**Finding the share of In replaced by Al that gives In4As3P (Amm2) the wanted shear modulus**

We want the share of In replaced by Al at which In4As3P (Amm2) has a shear modulus of 36.7 GPa, give or take 0.5 GPa. I used PBEsol in VASP to find it. The runs are limited to 25, 50, 75 and 100 %.

Starting at 100 %, I got 41.0 GPa. Since the first run already used a setting at the end of the range, there was nowhere to go but back. Its value had been too high. I moved to 50 %. That run gives 33.6 GPa. A straight line through the last two runs reaches the target at about 71 %. The nearest available setting is 75 %, which gives 37.0 GPa. This is close enough to 36.7 GPa. The search ends after three runs.